Dependence of the effective hole mass of KBe2BO3F2 (R32) on pressure

The pressure at which the effective hole mass of KBe2BO3F2 (R32) reaches 2.093 mₑ, within 0.040 mₑ, is sought by calculations with PBEsol in VASP 6.6.1. Calculations can be carried out at 5, 10, 15 and 20 GPa and at no other settings.

The first run, at 10 GPa, gives 2.567 mₑ.

This is too high, and one run does not show which way to go, so a second run is made at 15 GPa. It gives 2.494 mₑ.

The last step went the right way but not far enough, so 20 GPa, further on, is run next. It gives 2.070 mₑ.

This is within the tolerance, and the search ends after three runs.